## Zn2GaCuSe4 (R3m): volume per atom against biaxial strain in the (0001) plane

Question: at which biaxial strain in the (0001) plane does the volume per atom of Zn2GaCuSe4 (R3m) reach 22.080 Å³, within 0.040 Å³? We answer this with LDA calculations in CP2K. Runs are only possible at -1, 0, +1 and +2 %.

Run 1 is at −1 % and gives 21.517 Å³.

The last result is too low. The relevant physics is that stretching a crystal usually gives it more volume. +1 % lies on the side this suggests. Its result is 22.054 Å³. That is within the tolerance of the target. The search ends here.